Candidates are calculated one after another until one has an effective hole mass of 0.305 mₑ, within 0.030 mₑ. The pool holds 11 crystals that contain aluminium. The method is PBEsol in Quantum ESPRESSO.

Earlier calculations give the band gap of each candidate. The table lists these values.

| candidate | structure | band gap (eV) |
|---|---|---|
| LaAlPbO4 | I4mm | 2.3 |
| AlInS3 | R-3c | 1.2 |
| AlGa2P3 | I-4m2 | 1.5 |
| Al5GaN6 | Amm2 | 2.8 |
| ScAl2Ga3As6 | P3m1 | 0.8 |
| Al4Ga2As3P3 | Pm | 1.2 |
| Al2SeS2 | Imm2 | 1.1 |
| KAlSiO4 | P31c | 4.6 |
| AlGa5As4P2 | R3 | 0.8 |
| Y2AlGaO6 | R-3 | 5.0 |
| Y2ScAlGa4N8 | C2/m | 1.3 |

Among crystals that contain aluminium, a larger band gap mostly goes with a larger effective hole mass. This rule comes from earlier results. It is used to pick the next candidate. The calculation for LaAlPbO4 comes first. Its effective hole mass is 0.632 mₑ. This is above the target. The next candidate should have a smaller band gap. The choice is AlInS3 (1.2 eV), which gives 0.309 mₑ. With this result the search is complete after two runs. This crystal is the answer.